For TaBi2SbO8 (Cm), the biaxial strain in the (010) plane giving a volume per atom of 13.682 Å³, to within 0.040 Å³, was sought through a series of calculations with PBEsol in GPAW. The runs were restricted to the following settings: -0.75, 0, +0.75 and +1.5 %.

A first calculation at 0 % yielded 13.587 Å³.

It was known that stretching a crystal usually gives it more volume. As the value was too low, +0.75 % was chosen next, and it gave 13.766 Å³.

Neither 0 % nor +0.75 % gave a result within the tolerance, although the two settings were neighbours and their results enclosed the target of 13.682 Å³. Of the two, +0.75 % was closer, with 13.766 Å³. The target would have been reached at about +0.40 % on a straight line between them.